Among 12 films with (110) faces, we seek one with an ionisation energy of 4.8 eV, allowing a deviation of 0.1 eV. Each candidate is calculated separately with PBEsol, using the unnamed code. Earlier calculations supply the mean nearest-neighbour distance of the candidates, and the table below gathers these values.

| candidate | crystal structure | film | mean nearest-neighbour distance (Å) |
|---|---|---|---|
| MgZnO2(110) | P4/mmm | 8.5 Å | 2.107 |
| SiGeO4(110) | C222_1 | 5.0 Å | 1.660 |
| In2Ge2O7(110) | C2/m | 5.2 Å | 1.827 |
| Cs2PtI2Br4(110) | – | 8 Å, I at the surface | 2.773 |
| Al7Sb2As5(110) | – | 14 Å, Sb at the surface | 2.463 |
| GaAlP2(110) | I-42d | 7.7 Å | 2.332 |
| HfCu2Se3(110) | C2/m | 7.5 Å | 2.367 |
| Cd2TeSe(110) | – | 9 Å, Se at the surface | 2.656 |
| CuBSe2(110) | I-42d | 3.7 Å | 2.054 |
| ScTaO4(110) | P2/c | 7.3 Å | 1.885 |
| MgZnTe2(110) | – | 11 Å, Te at the surface | 2.637 |
| ZnMoO4(110) | P2/c | 10.8 Å | 1.822 |

For films with (110) faces, earlier results show that the mean nearest-neighbour distance and the ionisation energy mostly move in opposite directions, with a larger mean nearest-neighbour distance usually meaning a lower ionisation energy. This pattern guided which candidates were tried.

1. For ScTaO4(110), the first crystal tried, the result is 6.8 eV.
2. To bring the value down, the search turns to Al7Sb2As5(110), which has a larger mean nearest-neighbour distance of 2.463 Å. Its result is 4.8 eV.

With this the search ended, since this crystal meets the target of 4.8 eV, after two runs in total.